**Looking through crystals that contain oxygen for the right band gap**

The aim here is to find, among 9 crystals that contain oxygen, one with a band gap of 5.99 eV to within 0.10 eV. Each candidate gets its own HSE06@PBE calculation in GPAW 26.7.0, one after the other. All geometries come from an earlier relaxation with r2SCAN+D3(BJ).

Below is the mean atomic mass for every candidate, known before the search starts.

```
candidate	mean atomic mass (u)
H2SeO3 (P1)	21
NbI2O (C2)	91
Al2Ge4O11 (P-1)	31
MgCd2SnO4 (Amm2)	54
MgSnO2 (Imma)	44
MgSn5O6 (Pmm2)	59
BiBrO (P4/nmm)	102
NbCl3O (P4_2/mnm)	43
Hg2SO4 (P2/c)	71
```

We lean on earlier results for crystals that contain oxygen, in which a higher mean atomic mass mostly goes together with a smaller band gap.

Our first calculation, for MgSn5O6, gives 0.53 eV. The result is below the target, so the next pick has a lower mean atomic mass. That is H2SeO3, with 21 u, and it gives 6.02 eV. With that, we have found the crystal we wanted, and no further candidates need checking.